LDA calculations in CP2K are used to find the biaxial strain in the (111) plane at which K2SiF6 (Fm-3m) has an in-plane stress of 0.256 GPa, to within 0.060 GPa. The available settings are -1, -0.5, +0.5 and +1 %, and no runs can be made at other values.

First run at -0.5 %: -0.315 GPa.
Current value: too low. It is known that more stretching needs more tensile stress. This points to +1 % as the next setting, and it gives 0.516 GPa.
On a straight line through the last two runs, the target falls at about +0.53 %. The run at +0.5 %, closest to that, gives 0.284 GPa.
That lies close enough to the target of 0.256 GPa, and the search stops here after three runs.